Finding a crystal with a chosen density among crystals of two elements

Which of 9 crystals of two elements has a density of 12.64 g/cm³, within 0.20 g/cm³? To find out, I calculated the density for one candidate at a time. I used r2SCAN in VASP.

The table below shows the known mean atomic mass of each candidate.

```json
[
  {"candidate": "Si3Sb4", "structure": "P-43m", "mean atomic mass (u)": 81.61},
  {"candidate": "Si3Sn5", "structure": "Cm", "mean atomic mass (u)": 84.73},
  {"candidate": "NiHg4", "structure": "Im-3m", "mean atomic mass (u)": 172.21},
  {"candidate": "CaLi5", "structure": "P6/mmm", "mean atomic mass (u)": 12.46},
  {"candidate": "Nb2C", "structure": "Pnma", "mean atomic mass (u)": 65.94},
  {"candidate": "AgSn", "structure": "R-3m", "mean atomic mass (u)": 113.29},
  {"candidate": "ZnS", "structure": "wurtzite", "mean atomic mass (u)": 48.72},
  {"candidate": "SiGe", "structure": "P3m1", "mean atomic mass (u)": 50.36},
  {"candidate": "CaIn2", "structure": "P6_3/mmc", "mean atomic mass (u)": 89.91}
]
```

Earlier results for crystals of two elements show a trend. Those with a higher mean atomic mass mostly have a higher density. We use this to guide the choice. For the first run, I chose CaIn2. Its calculated density is 5.51 g/cm³. This is too low. The next choice is NiHg4, which has a higher mean atomic mass of 172.21 u. Its result is 12.61 g/cm³. NiHg4 gives 12.61 g/cm³, which is close enough to 12.64 g/cm³. The whole search used two runs.